**Search over biaxial strain in the (0001) plane for a target volume per atom of Si3H (P-3m1)**

The task was to determine at which biaxial strain in the (0001) plane Si3H (P-3m1) has a volume per atom of 18.6 Å³ to within 0.1 Å³. I answered it with rev-vdW-DF2 runs in VASP 6.6.1. Only the settings -2, -1, 0, +1 and +2 % are open to me for calculations.

The first run, at 0 %, gave 18.1 Å³.

The value so far is too low. Since stretching a crystal usually gives it more volume, I moved to +2 %, which gave 18.6 Å³. The result lies within the tolerance of the target, so no further runs are needed.